## Search over strain along [111] under uniaxial stress for a target transverse strain of MnCoRhGe (F-43m)

The aim is a transverse strain of -0.6 % for MnCoRhGe (F-43m), within 0.1 %, and the strain along [111] under uniaxial stress needed for it is determined by calculation (LDA, the unnamed code). Calculations can be carried out only at the following settings: -2, -1, +1 and +2 %.

A first run was made at -1 %, giving 0.3 %.

Because a crystal that is stretched in one direction usually shrinks across it, a value that is too high indicates on which side the next setting should lie. The run is therefore made with +1 %. It gives -0.3 %.

Drawing a straight line through the last two results gives about +2.0 % for the target. At +2 %, the nearest setting available, -0.6 % was found.

The result lies within the tolerance of the target, and no further runs are made. In total, three runs were required.